Finding the biaxial strain in the (0001) plane that gives MoTe2 (P6_3/mmc) a target minimum direct gap

Here we search for the biaxial strain in the (0001) plane that brings the minimum direct gap of MoTe2 (P6_3/mmc) to 0.879 eV within 0.020 eV, using rev-vdW-DF2 in VASP. Keep in mind that runs are possible only at 0, +1.5, +3 and +4.5 %.

At +3 %, the starting point, the result is 0.819 eV.

Since the result is too low and one run gives no direction, we add a run at 0 %. It gives 1.025 eV.

Fitting a straight line through the last two results gives about +2.1 %. The next run is at +1.5 %, as close as we can get, and it gives 0.915 eV.

Between +1.5 % and +3 % there is no further setting to try, and neither of them comes within the tolerance of the target, even though 0.879 eV lies between their results. The closer one is +1.5 %, giving 0.915 eV. Drawing a straight line between the two results, the target is reached at about +2.1 %.

The following table summarises the runs discussed so far, from first to last.

```
strain (%)  minimum direct gap (eV)
3                             0.819
0                             1.025
1.5                           0.915
```